Candidates from a set of 12 films with (110) faces are calculated in turn, with RPBE in SIESTA, until one has a maximum atomic spin moment within 0.1 μB of 4.4 μB. Prior to the calculations, each structure was relaxed using PBE.

The table lists the density of states near the Fermi level of each candidate, taken from earlier calculations.

| candidate | crystal structure | film | DOS within 0.2 eV of the Fermi level (states/eV per atom) |
|---|---|---|---|
| ZrCrRu2(110) | P4/mmm | 4.5 Å | 1.2 |
| Cr3Se4(110) | C2/m | 3.5 Å | 0.5 |
| VCo2Si(110) | Heusler | 8.0 Å | 0.7 |
| MnNi2Sn(110) | Heusler | 8.6 Å | 0.6 |
| MnZnPd2(110) | Pmmm | 9.0 Å | 0.4 |
| Fe4Ni3(110) | C2/m | 3.9 Å | 1.1 |
| VPtSi(110) | half-Heusler | 8.2 Å | 0.7 |
| FeNi(110) | P4mm | 7.1 Å | 1.1 |
| NiAu2Pd(110) | P4/mmm | 4.1 Å | 1.3 |
| Fe2CoNi(110) | Pmmm | 8.2 Å | 1.2 |
| CrAu4(110) | I4/m | 4.6 Å | 0.4 |
| Ti2MnCo(110) | P4/mmm | 8.4 Å | 0.8 |

The choice is guided by earlier results for films with (110) faces. In these, a higher density of states near the Fermi level mostly accompanies a smaller maximum atomic spin moment.

1. Starting with Cr3Se4(110), the result is 3.8 μB.
2. The value lies below the target. Next comes MnZnPd2(110), which has a lower density of states near the Fermi level, namely 0.4 states/eV per atom, and gives 4.3 μB.

This is the crystal sought. The search ends after two runs.